To find the biaxial strain in the (0001) plane that gives VPt4Ge (P-6m2) an in-plane stress of -11.58 GPa (within 1.00 GPa), I ran VASP with AM05 at several settings. Keep in mind that the settings are limited to -2.4, -1.2, +1.2 and +2.4 %.

The starting point was -1.2 %, which gave -5.45 GPa. We are too high at this point. It is known that more stretching needs more tensile stress. That points to -2.4 %, which gives -11.19 GPa. This lies within the tolerance of the target. The search took two runs.